At what pressure does the lattice parameter c of HfSe2 (P4_2/nmc) reach 6.7154 Å, to within 0.0040 Å? We answer this with calculations using PET-OMat-S+D3(BJ) in UPET 0.3.1. Only the settings 0, 0.5, 1, 1.5 and 2 GPa can be computed. Intermediate values are not available.

Starting at 2 GPa, the result is 6.6954 Å. As the current value is too low and pressure usually shortens the lattice parameters, the search moves to 1.5 GPa. This gives 6.7127 Å. The value is now close enough to 6.7154 Å, and no further runs are needed.